The aim is to find the biaxial strain in the (0001) plane at which the c-axis lattice thermal conductivity at 300 K of AlCuO2 (R-3m) reaches 61 W/(m K), to within 1 W/(m K). The c-axis lattice thermal conductivity at 300 K is calculated with PET-OMat-S in UPET 0.3.1. Calculations are available only at the following settings: -3, -2, -1 and 0 %.

Starting at −3 %, the result is 77 W/(m K). The search proceeds to −1 % and obtains 69 W/(m K). This follows from the first run, made at the edge of the range, having returned too high a value, which left only one side to explore. That moved towards the target without reaching it, so the search goes further, to 0 %, which gives 61 W/(m K). That is close enough to 61 W/(m K), and no further runs are made. In total three runs were needed.